# A search over crystals that contain bromine for a given density of states near the Fermi level

The question here is which of 12 crystals that contain bromine has a density of states near the Fermi level of 0.52 states/eV per atom, within 0.03 states/eV per atom. The density of states near the Fermi level is calculated with PBE in Quantum ESPRESSO, one candidate at a time. Before these calculations, the structures had been relaxed with PBEsol. For every candidate the mean atomic mass is already available, as shown in the following table.

```
candidate    structure  mean atomic mass (u)
K2AgWBr6         Fm-3m                    85
Ni2BrN            P3m1                    53
FeBiBr          Pmn2_1                   115
Ni2BrN           P-4m2                    53
Y2PBrCl2          Pmmm                    60
Li3WBr6          Fm-3m                    68
TlSbPBr            R3m                   109
Tl2OsBr3Cl3       Fmm2                   105
Au4PBrO4          C2/m                    96
K2OsBr3Cl3        Fmm2                    68
Cs2AuBr4        I4/mmm                   112
Au2BrCl           Amm2                   127
```

Among crystals that contain bromine, a higher mean atomic mass has mostly gone with a lower density of states near the Fermi level in earlier results. That helped decide which candidate to try.

First came Ni2BrN (P-4m2). Its density of states near the Fermi level came out at 0.73 states/eV per atom.

Since the result is above the target, I moved to a higher mean atomic mass and took Li3WBr6 (68 u), which gave 0.88 states/eV per atom.

Against the rule of thumb, Li3WBr6 took the result further from the target. So the mean atomic mass is only part of the picture, and the search continues. Since the result is above the target, I moved to a higher mean atomic mass and took Au4PBrO4 (96 u), which gave 0.58 states/eV per atom.

Drawing a straight line through the last two results, the target should lie near a mean atomic mass of 102 u. The closest remaining candidate is Tl2OsBr3Cl3 (105 u), which gave 0.49 states/eV per atom.

That matches the target of 0.52 states/eV per atom within the tolerance, so this is the crystal I was looking for. It took four runs to find it.